On the pressure at which AlGa3P4 (Amm2) attains a set volume per atom

The pressure is to be found at which AlGa3P4 (Amm2) has a volume per atom of 19.16 Å³, within 0.05 Å³. Calculations are done with PBEsol in ABINIT. Only the settings 0, 1.5, 3, 4.5 and 6 GPa can be used for runs.

First, 0 GPa is tried, giving 20.26 Å³. So far the result is too high. It is known that pressure lowers the volume per atom. The next setting was therefore 3 GPa, which gave 19.61 Å³. A straight line through the two latest results meets the target at about 5.1 GPa. The setting 4.5 GPa is taken as nearest and gives 19.32 Å³. A linear estimate from the last two runs puts the target near 5.3 GPa. The closest setting available is 6 GPa, which gives 19.05 Å³. The search ends without a match. Between 4.5 GPa and 6 GPa, which are adjacent settings, the target of 19.16 Å³ is crossed, but neither result is within the tolerance. Closest: 6 GPa, giving 19.05 Å³. By linear interpolation, the target would be reached at about 5.4 GPa.

For reference, the runs are tabulated below in the order in which they were made.

| pressure (GPa) | volume per atom (Å³) |
|---|---|
| 0 | 20.26 |
| 3 | 19.61 |
| 4.5 | 19.32 |
| 6 | 19.05 |